The question here: at what strain along [001] under uniaxial stress does the band gap of AlGa3O6 (Cm) reach 2.76 eV, within 0.01 eV? We answer it with PBEsol calculations in VASP 6.6.1. In this set of calculations, runs are possible at -1.5, 0, +1.5 and +3 % and nowhere in between.

The first run, at +1.5 %, gives 2.65 eV.

The value is too low, and one run alone does not show the direction, so we add a run at -1.5 %. Result: 2.76 eV. This is within the tolerance, and no further runs are needed.